For ZrTiSnPbO6 (Imm2), the biaxial strain in the (001) plane giving a mean nearest-neighbour distance of 2.0340 Å within 0.0020 Å is located with PET-OMAD-S calculations in UPET. The accessible settings are limited to -2.4, -1.2, 0, +1.2 and +2.4 %.

The first run, at 0 %, gives 2.0240 Å. The value so far is too low. Since stretching a crystal usually moves its atoms apart, the next setting is +2.4 %, which gives 2.0450 Å. A straight line through the last two runs reaches the target at about +1.1 %. The nearest available setting, +1.2 %, gives 2.0343 Å. The target of 2.0340 Å is thus met within tolerance, after three runs.